### Tuning the density of Mg2Si (antifluorite) through the pressure

Our aim is a density of 2.209 g/cm³ for Mg2Si (antifluorite), within 0.010 g/cm³, by choosing the pressure. We find the right setting through PBEsol calculations done with Quantum ESPRESSO. Only the following settings can be computed: 0, 2, 4 and 6 GPa.

We start with 0 GPa and obtain 2.014 g/cm³. We know that pressure raises the density. With the current value too low, this points to 4 GPa as the next setting, and the run there gives 2.146 g/cm³. If we draw a straight line through the last two results, it meets the target near 5.9 GPa. We therefore run at 6 GPa, the closest available setting, and obtain 2.204 g/cm³. This value is close enough to the target, so the search is finished.